The mean nearest-neighbour distance of Si3GeSnC3 (P3m1) is to be brought to 2.019 Å, within 0.002 Å, by choosing the biaxial strain in the (11-20) plane. Each run is a PBE calculation in GPAW. The runs are restricted to -1.2, 0, +1.2 and +2.4 %, and no other settings are available.

A first calculation at 0 % yields 2.001 Å. So far the result is too low, and stretching a crystal usually moves its atoms apart. This points to +1.2 %, where we obtain 2.011 Å. A straight line through the two latest results meets the target near +2.2 %, so the next run is at +2.4 %: 2.020 Å. This is within the tolerance of the target, so the search ends here.